**Looking through films with (11-20) faces for a set value of minimum direct gap**

Our target is a minimum direct gap of 1.0 eV, within 0.1 eV, among 12 films with (11-20) faces. The minimum direct gap is calculated one crystal at a time with LDA in CP2K 2026.2.

Earlier calculations give us the mean nearest-neighbour distance of every candidate, listed below.

```
candidate            crystal structure                    film  mean nearest-neighbour distance (Å)
Zn5Cd3Sn2O10(11-20)                  –  8 Å, Sn at the surface                               1.9701
Cd2SeS(11-20)                     P3m1                   6.3 Å                               2.4949
CdGeTe2(11-20)                       –  8 Å, Cd at the surface                               2.7528
SnPbTeSe(11-20)                    R3m                   8.8 Å                               2.8160
AlGaB2N4(11-20)                   P3m1                   4.3 Å                               1.5691
In2AsP(11-20)                     P3m1                   6.3 Å                               2.5364
Zn3Cd2Se2S3(11-20)                 R3m                   7.9 Å                               2.3294
GaInP2(11-20)                      R3m                   4.0 Å                               2.2823
Y2O3(11-20)                      P-3m1                   3.6 Å                               2.0882
Ca2IN(11-20)                      R-3m                   5.6 Å                               2.5007
Zn5Cd3Hg2O10(11-20)                  –  8 Å, Hg at the surface                               1.9549
GeSnTe2(11-20)                       –  8 Å, Sn at the surface                               2.8554
```

Among films with (11-20) faces, a larger mean nearest-neighbour distance mostly goes with a smaller minimum direct gap, according to earlier results. That helps us pick the next candidate.

Starting with Zn3Cd2Se2S3(11-20), we get 2.0 eV.

Above the target, so we choose GeSnTe2(11-20), whose mean nearest-neighbour distance of 2.8554 Å is larger, and obtain 0.3 eV.

Going by a straight line through the last two points, a mean nearest-neighbour distance of about 2.6388 Å should hit the target. The nearest candidate left is In2AsP(11-20) (2.5364 Å), giving 1.3 eV.

By a linear estimate, the target should sit at a mean nearest-neighbour distance near 2.6321 Å. So we try CdGeTe2(11-20), whose mean nearest-neighbour distance of 2.7528 Å is closest, and obtain 1.0 eV.

Close enough to 1.0 eV. This crystal is the one we were after.